### Matching a target surface energy within films that contain gallium

The aim is to identify, among 14 films that contain gallium, a crystal with a surface energy of 1.392 J/m² within 0.020 J/m², calculating the surface energy of one candidate after another with SevenNet-l3i5 in SevenNet 0.13.0. Values of the mean nearest-neighbour distance from earlier calculations are available for all candidates and are shown below.

| candidate | crystal structure | film | mean nearest-neighbour distance (Å) |
|---|---|---|---|
| GaIn4As5(11-20) | R3m | 6.4 Å | 2.61 |
| Ga2InAs3(010) | Imm2 | 12.5 Å | 2.50 |
| GaP(110) | zinc blende | 7.7 Å | 2.34 |
| Al2Ga3As5(100) | I-4m2 | 6.0 Å | 2.46 |
| GaBiTeO6(11-20) | P312 | 7.8 Å | 1.95 |
| GaN(10-10) | wurtzite | 5.5 Å | 1.86 |
| Al3Ga2(010) | C2/m | 5.9 Å | 2.75 |
| MnGaGe(100) | P4/nmm | 7.9 Å | 2.52 |
| LiGaAg2(110) | Heusler | 4.5 Å | 2.78 |
| Ga3InAs2P2(010) | Cm | 10.0 Å | 2.41 |
| GaInP2(110) | I-42d | 4.0 Å | 2.37 |
| Al4GaAs5(11-20) | R3m | 4.1 Å | 2.44 |
| YGaIn2N4(010) | Cm | 3.6 Å | 1.98 |
| Ga4As3P(11-20) | R3m | 10.1 Å | 2.42 |

Among films that contain gallium, a larger mean nearest-neighbour distance has generally gone together with a lower surface energy in earlier results, which helps to decide which candidate to try.

The crystal Al4GaAs5(11-20) comes first, and its surface energy turns out to be 0.548 J/m². As the result is too low, the search moves to a smaller mean nearest-neighbour distance and takes GaN(10-10) (1.86 Å), which comes out at 1.395 J/m². The result lies within the allowed deviation from the target, and this crystal ends the search.